Aim: find the biaxial strain in the (001) plane at which WSeS (Cm) has a minimum direct gap of 2.035 eV (tolerance 0.050 eV). Method: HSE06@PBE, run in GPAW. Geometries: taken from a prior relaxation with PBE+D3(BJ). The available settings are -2, -1, 0, +1 and +2 %. No runs are possible between or beyond them.

First run at 0 %: 1.754 eV. Too low so far, and one run does not show which way to move. Second run at −2 %: 2.286 eV. A straight line through the last two runs reaches the target at about −1.1 %. Nearest available setting is −1 %, which gives 2.014 eV. That meets the target of 2.035 eV within tolerance. No further runs needed.